To find the strain along [100] under uniaxial stress that brings the volume per atom of GeO2 (rutile) to 9.099 Å³ (tolerance 0.006 Å³), we ran a series of LDA calculations in CP2K 2026.2. Only the settings -2, -1, 0, +1 and +2 % are accessible in the present set of runs.

We started at 0 %, which gives 9.077 Å³.

At this stage the result was too low. It is known that stretching a crystal usually gives it more volume, so +1 % was chosen next, giving 9.102 Å³.

No further settings were tried, as this value falls within the tolerance. The search thus required two runs.